We search 12 crystals that contain oxygen for a band gap of 2.640 eV within 0.200 eV, running LDA in GPAW for one candidate after another. All calculations start from structures relaxed with PBEsol.

The mean atomic mass of each candidate is already known:

| candidate | mean atomic mass (u) |
|---|---|
| LaNbPb2O6 (Amm2) | 74 |
| Mg2TiSnO6 (R3) | 31 |
| CaMgC2O6 (R-3) | 18 |
| CaCu2O2 (I4_1/amd) | 40 |
| CsRbW4O12 (F-43m) | 64 |
| CuBiTeO (P4/nmm) | 104 |
| Sr2ZrTiO6 (P4/mcc) | 41 |
| Y2GaInO6 (P-6m2) | 46 |
| HfSi2SnO8 (P3m1) | 40 |
| Hf2TiNbO8 (Pmmm) | 52 |
| Li2AlGaO4 (Pc) | 22 |
| BaSrCu4O4 (I-4m2) | 54 |

Previous results for crystals that contain oxygen show mean atomic mass and band gap moving in opposite directions in most cases, with a higher mean atomic mass usually paired with a smaller band gap. This guides the selection.

We start with HfSi2SnO8. Its band gap comes out as 2.932 eV. That is too high, so a crystal with a higher mean atomic mass comes next: Y2GaInO6, with a mean atomic mass of 46 u. It gives 2.258 eV. A linear estimate from the last two results points to a mean atomic mass near 43 u. The closest remaining candidate is Sr2ZrTiO6, at 41 u, with a result of 2.591 eV. This crystal matches the target of 2.640 eV, and the search ends after three runs.